A search was made for the biaxial strain in the (001) plane at which the strain normal to the plane of HfO2 (P4_2/nmc) equals 0.7 % to within 0.1 %, using PBE as implemented in CP2K. Calculations are available only at -1.6, -0.8, +0.8 and +1.6 %, so the search is confined to these settings.

A first run at +0.8 % produces −0.3 %. It is known that a crystal that is stretched in a plane usually gets thinner across it. As the result so far was too low, the search continued with −1.6 %, yielding 0.7 %. This is close enough to the target of 0.7 %, and the search ended after two runs.